**Which of the crystals of space group Pm has the wanted density**

Among 13 crystals of space group Pm, a crystal with a density of 10.11 g/cm³, within 0.30 g/cm³, is sought. Each density comes from an LDA calculation in GPAW, done one candidate after another.

Known values of mean atomic mass for all candidates are as follows.

| candidate | mean atomic mass (u) |
|---|---|
| Al3InAs4 | 61.9 |
| AgAuPd4Sn4 | 120.5 |
| SiGe5N8 | 35.9 |
| Ni4Si3Ge | 49.0 |
| AlGaIn2SbAs3 | 84.1 |
| TiNbSiGe | 60.4 |
| Si3Ge4C | 48.3 |
| Cu3Ag3Sn2 | 94.0 |
| Al3InP4 | 40.0 |
| Ni2PtRuSi4 | 65.7 |
| Zn2InAgSe4 | 83.7 |
| Na2Sb2TeSe3 | 81.8 |
| Si7Ge | 33.7 |

Guiding the choice here is a trend from earlier results for crystals of space group Pm, in which a higher mean atomic mass mostly comes with a higher density.

The first candidate is Ni4Si3Ge, with a density of 6.86 g/cm³. Since the result is too low, Zn2InAgSe4 is chosen for its higher mean atomic mass (83.7 u). It gives 5.83 g/cm³. With Zn2InAgSe4, the result moved away from the target, against expectation from mean atomic mass. Other factors play a part, and the search goes on. AgAuPd4Sn4 follows, as its mean atomic mass of 120.5 u is higher and the last result was too low. The result is 10.78 g/cm³. Cu3Ag3Sn2 follows, as its mean atomic mass of 94.0 u is lower and the last result was too high. The result is 10.07 g/cm³. This is within the tolerance of the target, so this crystal is the one sought.